This search covers 9 crystals of space group P3m1. The target elastic constant C44 is 104.77 GPa, with a tolerance of 4.00 GPa. One candidate at a time is calculated with MACE-MPA-0, using MACE.

The table below gives the mean nearest-neighbour distance for each candidate. These values come from earlier calculations.

| candidate | mean nearest-neighbour distance (Å) |
|---|---|
| NbCo3Ru2 | 2.5358 |
| InCuAg | 2.7369 |
| SiGe2Sn3 | 2.6180 |
| Ti2SnCN2 | 2.1876 |
| Al2GaB3P6 | 2.1043 |
| Ge3Sn7Pb2 | 2.7332 |
| Si5SnC6 | 1.9094 |
| FeMoAsP | 2.3492 |
| GaB2P3 | 2.0562 |

Earlier results for crystals of space group P3m1 help here. In them, mean nearest-neighbour distance and elastic constant C44 mostly move in opposite directions. The choice of candidate follows from this.

The first candidate is Ge3Sn7Pb2. Its elastic constant C44 comes out at 8.32 GPa.

The result is too low. The search moves to a smaller mean nearest-neighbour distance. The next candidate is Ti2SnCN2, at 2.1876 Å. It yields 47.96 GPa.

This result is too low. A crystal with a smaller mean nearest-neighbour distance is tried next. That is Si5SnC6, with a mean nearest-neighbour distance of 1.9094 Å. It gives 107.17 GPa.

The value meets the target of 104.77 GPa. The search ends with this crystal.